# Search of crystals that contain arsenic for a given density

Among 12 crystals that contain arsenic, one with a density of 6.9 g/cm³, within 0.1 g/cm³, is sought. Candidates are calculated one at a time with PBE in VASP 6.6.1. The mean atomic mass of each candidate is already known:

```
candidate                  mean atomic mass (u)
Ga3SbAs2 (P3m1)                            80.1
AuAs3 (Cu3Au type)                        105.4
Sc3As (Fm-3m)                              52.4
LiGe2As3 (P-3m1)                           62.8
BAs (I-4m2)                                42.9
AlBAs2 (I-42d)                             46.9
AlB2As3 (P3m1)                             45.6
InAsS3 (cubic perovskite)                  57.2
AsSe2 (cubic Laves)                        77.6
B3As5 (R3m)                                50.9
B3As2 (R-3m)                               36.5
InSb2As3 (P4mm)                            97.2
```

In earlier results for crystals that contain arsenic, the density is mostly higher where the mean atomic mass is higher. Candidates are chosen accordingly.

Starting with AsSe2 gives 6.1 g/cm³. Since the value is too low, the search moves to a higher mean atomic mass: InSb2As3 (97.2 u), giving 6.5 g/cm³. To bring the value up, AuAs3 with a higher mean atomic mass (105.4 u) is calculated next: 9.1 g/cm³. Search ended without a match after three runs. From the results and the search rule, the wanted crystal should have a mean atomic mass between 97.2 u and 105.4 u, but no untried candidate falls in that range. Closest result: InSb2As3, at 6.5 g/cm³.